Which of the crystals of three elements reaches a given maximum zone-centre phonon frequency without LO shift

Which of 13 crystals of three elements has a maximum zone-centre phonon frequency without LO shift of 666.2 cm⁻¹, within 20.0 cm⁻¹? We calculate the maximum zone-centre phonon frequency without LO shift with MACE-MPA-0 in MACE, one candidate after another. The table below collects the mean nearest-neighbour distance of every candidate from earlier calculations.

| candidate | structure | mean nearest-neighbour distance (Å) |
|---|---|---|
| Ga5AsP4 | R3m | 2.3917 |
| Mg2In2O5 | P6_3/mmc | 2.0457 |
| BeAu4S6 | R-3m | 2.3918 |
| SiSnS4 | Fmm2 | 2.2330 |
| MoSiGe | Cmcm | 2.6250 |
| FeCoPt2 | I-4m2 | 2.6711 |
| Ir3RuO8 | R-3 | 2.0246 |
| InNiSb | half-Heusler | 2.7298 |
| GaTlP2 | R3m | 2.4373 |
| Ni3Si4Ge | R3 | 2.4550 |
| Sr2SO5 | C2/m | 1.7932 |
| GePb5C4 | R3m | 2.3510 |
| AlInS3 | R3c | 2.4320 |

Earlier results for crystals of three elements show that those with a larger mean nearest-neighbour distance mostly have a lower maximum zone-centre phonon frequency without LO shift. This guides the choice of candidates.

We begin with MoSiGe, which gives 339.5 cm⁻¹.

The result is too low. A smaller mean nearest-neighbour distance points to SiSnS4, with 2.2330 Å, and the calculation gives 473.9 cm⁻¹.

We continue with Ir3RuO8, whose mean nearest-neighbour distance is smaller at 2.0246 Å, because the last result is too low. This yields 558.2 cm⁻¹.

The value falls short of the target, so we move to Sr2SO5, whose mean nearest-neighbour distance of 1.7932 Å is smaller. It gives 1080.1 cm⁻¹.

After four runs, the search ends without a match. The results so far and the rule that guides the search place the wanted crystal at a mean nearest-neighbour distance between 1.7932 Å and 2.0246 Å, yet none of the untried candidates falls in this range. The closest result is that of Ir3RuO8, at 558.2 cm⁻¹.